At which thickness of a film with (010) faces does the mean nearest-neighbour distance of VW2Si6 (Immm) reach 2.5422 Å, within 0.0020 Å? Calculations with PBEsol in GPAW answer this. Sampling is restricted to 3.9, 7.8, 11.7 and 15.6 Å, with nothing in between.

With 3.9 Å as the starting point, the value is 2.4874 Å. Starting from an extreme setting gave a value that was too low. That leaves settings on one side only, and 11.7 Å comes next, with a result of 2.5349 Å.

That step went the right way but not far enough, so 15.6 Å is next. It gives 2.5409 Å. This falls within the tolerance, so the search for 2.5422 Å ends with three runs.